### Matching a wanted Young's modulus within a set of crystals that contain indium

Which of 10 crystals that contain indium has a Young's modulus of 204 GPa, within 8 GPa? The Young's modulus is calculated for one candidate at a time, with PBEsol in the unnamed code.

The formation energy of every candidate is known from earlier calculations. We list them below.

\begin{tabular}{lrr}
\hline
candidate & structure & formation energy (eV/atom) \\
\hline
AlGaInAs3 & P3m1 & -0.29 \\
V2InN & P6\_3/mmc & -0.73 \\
In5BP6 & Cm & -0.13 \\
Al2Ga3InAsN5 & P3 & -0.59 \\
In2O3 & R-3c & -1.62 \\
Sc2AlIn2N5 & R3m & -0.94 \\
In3Ni2Cu & Cmmm & -0.17 \\
SrIn2Ag & P4/mmm & -0.27 \\
YSc2InP4 & I4/mmm & -1.08 \\
Sc5InN6 & C2/m & -1.67 \\
\hline
\end{tabular}

We choose candidates using a trend in earlier results for crystals that contain indium. In these, the Young's modulus is mostly lower when the formation energy is higher.

For Sc2AlIn2N5, the first candidate, the calculated Young's modulus is 296 GPa. The value exceeds the target. AlGaInAs3, whose formation energy is higher at -0.29 eV/atom, is calculated next. It gives 89 GPa. A linear estimate from the last two results gives a formation energy of about -0.65 eV/atom. The closest remaining candidate is Al2Ga3InAsN5, at -0.59 eV/atom. It gives 206 GPa. This crystal is the one we looked for. The search ends here.